This section looks at the volume per atom of Al2Cu (I4/mcm). We look for the share of Al replaced by Sn where it equals 19.897 Å³, within 0.300 Å³. All runs use PET-OMat-S in UPET 0.3.1. Only the following settings are possible for the runs: 0, 25, 50, 75 and 100 %.

We start at 100 %. The result is 21.193 Å³. The search started at one end of the range, and the result was too high. That leaves only the settings on one side. I chose 75 % for the next run. The result was 19.768 Å³. This result is within the tolerance. The search took two runs in total. Between the runs, interpolation gives about 77.3 % for exactly 19.897 Å³.